Calculations with PBEsol in VASP were used to determine the pressure at which RbNaLi2Cl6 (Pmm2) attains a density of 2.862 g/cm³, within 0.020 g/cm³. Only the settings 0, 1.5, 3 and 4.5 GPa are accessible in the present set of runs.

At 0 GPa, the initial calculation yields 2.401 g/cm³. At this stage the result was too low. It is known that pressure raises the density, so 3 GPa was chosen next, giving 2.715 g/cm³. At 4.5 GPa, the setting closest to the linear estimate of 4.4 GPa, the result is 2.857 g/cm³. No further settings were tried, as this value falls within the tolerance. The search thus required three runs.

Below, each run discussed in this section is listed in the sequence in which it was made.

```
pressure (GPa)  density (g/cm³)
0                         2.401
3                         2.715
4.5                       2.857
```